We search 13 crystals that contain antimony for a density of 5.42 g/cm³ within 0.10 g/cm³, running PBEsol in VASP on one candidate after another.

The table below lists the known mean atomic mass of each candidate.

```json
[
  {"candidate": "GeBiSbS4", "structure": "I-4m2", "mean atomic mass (u)": 76},
  {"candidate": "NiSb2O6", "structure": "P-31m", "mean atomic mass (u)": 44},
  {"candidate": "Al2In4SbAs5", "structure": "Cm", "mean atomic mass (u)": 84},
  {"candidate": "GaIn5Sb6", "structure": "Cm", "mean atomic mass (u)": 115},
  {"candidate": "NiSn8Sb", "structure": "C222", "mean atomic mass (u)": 113},
  {"candidate": "SrAg4SbAs", "structure": "R3m", "mean atomic mass (u)": 102},
  {"candidate": "AlIn3Sb4", "structure": "I-42m", "mean atomic mass (u)": 107},
  {"candidate": "In8Sb7As", "structure": "R3", "mean atomic mass (u)": 115},
  {"candidate": "ScGeSbTe4", "structure": "I-4m2", "mean atomic mass (u)": 107},
  {"candidate": "AlB2SbP2", "structure": "P3m1", "mean atomic mass (u)": 39},
  {"candidate": "AlIn4Sb3P2", "structure": "Imm2", "mean atomic mass (u)": 91},
  {"candidate": "Ga2Au4Sn4BiSb", "structure": "P-42m", "mean atomic mass (u)": 144},
  {"candidate": "Ga3InSb4", "structure": "I-42m", "mean atomic mass (u)": 101}
]
```

The choice draws on earlier results for crystals that contain antimony: where the mean atomic mass is higher, the density is mostly higher as well.

First, AlB2SbP2 yields 3.86 g/cm³.

The value undershoots, so we select GeBiSbS4, whose mean atomic mass of 76 u is higher. This gives 5.46 g/cm³.

This crystal fits the target of 5.42 g/cm³, and the search stops here.